### Looking through crystals that contain selenium for a given volume per atom

The question is which of 14 crystals that contain selenium reaches a volume per atom of 24.97 Å³ within 0.50 Å³. Each candidate gets its own PBEsol calculation in VASP.

The mean atomic mass is already known for every candidate and is listed below.

| candidate | structure | mean atomic mass (u) |
|---|---|---|
| Mg4Te3Se | P-4m2 | 69.9 |
| MnNiSeS | Pmc2_1 | 56.2 |
| SrHfSe3 | P4mm | 100.6 |
| Cd4TeSe3 | Pm-3m | 101.8 |
| Zn3BeSe4 | R3m | 65.1 |
| Cd2SeS | Pmc2_1 | 84.0 |
| Cd6TeSe4S | Cm | 95.8 |
| MgCd4HgSe4S2 | Cm | 87.9 |
| RbSeCF3 | P2_1/c | 38.9 |
| Na2Zn2SeC | P4mm | 44.6 |
| SrLi2Nb2Se7 | I4/mmm | 70.0 |
| GeSnSeS | Amm2 | 75.6 |
| Sn3Te2Se | C2/m | 115.1 |
| SnSe2 | Pbca | 92.2 |

The choice is guided by earlier results for crystals that contain selenium, where a higher mean atomic mass has mostly come with a larger volume per atom.

For SrLi2Nb2Se7, the first candidate, I get 22.43 Å³. To bring the value up I go to a higher mean atomic mass: Cd2SeS at 84.0 u gives 26.48 Å³. Drawing a straight line through the two most recent results, the target corresponds to a mean atomic mass of roughly 78.8 u. Of the candidates left, GeSnSeS (75.6 u) is nearest, and its result is 23.00 Å³. The search did not reach 24.97 Å³. Based on what I have computed and on the rule behind the search, the mean atomic mass should be somewhere between 75.6 u and 84.0 u. None of the untested candidates lies in that range. My closest result is 26.48 Å³, which I obtained for Cd2SeS.